For Hf3TiS8 (single layer), the share of Hf replaced by Zr giving an electron affinity of 5.55 eV within 0.01 eV is located by calculations with PBEsol in VASP. Runs can be performed at 0, 33.3, 66.7 and 100 %, and at no other setting.

The search starts at 33.3 %, with a result of 5.52 eV. The value is too low. One run does not indicate the direction, so a second run follows at 66.7 %, giving 5.55 eV. This lies within the tolerance of the target value, and the search ends here.